Finding the isotropic strain that gives TlCl (CsCl type) the wanted pressure

We want to find the isotropic strain that brings the pressure of TlCl (CsCl type) to 1.48 GPa, within 0.20 GPa. The pressure is calculated with PBEsol, using the unnamed code. The available settings are limited to -2, -1.5, -1, +0.5, +1, +1.5, +2, +2.5 and +3 %, and no runs are possible between or beyond them.

Starting at +1.5 %, the calculation gives -1.20 GPa. So far the result is too low. It is known that compressing the lattice raises the pressure, and this points to +0.5 % as the next setting. That run gives -0.44 GPa.

From the last two runs, a linear estimate places the target near -2.03 %. The run at -2 %, the nearest available setting, gives 2.12 GPa. The straight line through the last two points crosses the target at about -1.38 %. Running at -1.5 %, the closest available setting, gives 1.52 GPa. This is within the tolerance, so the search ends here after four runs.